Which of 9 crystals that contain ruthenium has a net spin moment per atom of 1.320 μB, within 0.030 μB? I worked through them one at a time with rev-vdW-DF2 calculations in VASP 6.6.1. Before these calculations, the geometries had already been relaxed with PBEsol. From earlier calculations I already had the density of states near the Fermi level of each candidate:

| candidate | DOS within 0.2 eV of the Fermi level (states/eV per atom) |
|---|---|
| La2AlRuO6 (P4/mmm) | 0.34 |
| CoRuSi2 (P2_1) | 0.63 |
| NbCoAgRu (Pmmm) | 0.70 |
| Cr3RuAs4 (P2/m) | 0.64 |
| Co8PdRu (P2/m) | 1.31 |
| Sr2ZrRuO6 (I4/m) | 0.27 |
| BaSrRu2O6 (Imm2) | 0.51 |
| AlCoCuRu (P4mm) | 1.21 |
| CoNiPtRu (Pmmm) | 1.68 |

In earlier results for crystals that contain ruthenium, the ones with a higher density of states near the Fermi level mostly had a larger net spin moment per atom, which is what I used here. I started with BaSrRu2O6, which gives 0.342 μB. The value is too low, so Co8PdRu is tried next for its higher density of states near the Fermi level of 1.31 states/eV per atom. It gives 1.313 μB. So this crystal is the answer, after two runs.